# Finding the biaxial strain in its plane that gives Cr2IBr5 (single layer) a chosen mean nearest-neighbour distance

The question here is at which biaxial strain in its plane the mean nearest-neighbour distance of Cr2IBr5 (single layer) reaches 2.5545 Å, within 0.0010 Å. I answered it with PET-OMat-S calculations in UPET 0.3.1. Runs are possible only at the following settings: -2, -1, 0, +1 and +2 %.

The first run, at 0 %, gives 2.5469 Å. So far the result is too low. Since stretching a crystal usually moves its atoms apart, the next setting should be +1 %. The run with +1 % gives 2.5539 Å. This result is within the tolerance of the target. The search ends here.